# Screening crystals of space group C222 for a target density

This memo reports a search among 11 crystals of space group C222 for one with a density of 4.91 g/cm³, to within 0.10 g/cm³. Candidates are calculated one after another with PET-MAD-S 1.6 using UPET 0.3.1.

Each candidate's mean atomic mass is available beforehand, as listed here.

```
candidate	mean atomic mass (u)
YScTa2Ga4As4	89.53
AuPdSn8	125.31
Si2SnO6	30.10
In8CuAg3	108.81
NbCr2Si6	40.60
PdPtSn8	125.12
MgZnHgTe3	112.18
ZrTaW2Si8	72.04
Si3Sn9O16	50.31
Hf2TiWSi8	67.78
Sr2YTaF12	42.07
```

Guided by earlier results for crystals of space group C222, where a higher mean atomic mass mostly came with a higher density, the search picks candidates accordingly.

First up is In8CuAg3, at 8.31 g/cm³. The value is above target. A lower mean atomic mass should help, so Sr2YTaF12 (mean atomic mass 42.07 u) was run next and gives 4.97 g/cm³. Since this crystal fits, the search stops after two runs.